Adjustment of share of Ti replaced by Hf to reach a set band gap for Ba2SrTi3O9 (Cmmm)

For Ba2SrTi3O9 (Cmmm), the share of Ti replaced by Hf giving a band gap of 3.479 eV, to within 0.090 eV, was sought through a series of calculations with PBEsol in SIESTA 5.4.2. At no setting other than 0, 33.3, 66.7 and 100 % was a run possible.

The run at 33.3 % came first and gave 2.099 eV. The result fell short of the target, but one run alone did not indicate the direction. A second run at 66.7 % gave 2.509 eV. The last step had gone the right way but not far enough, so the next run was made further on, at 100 %. It gave 3.516 eV. This was within the tolerance, and the search ended.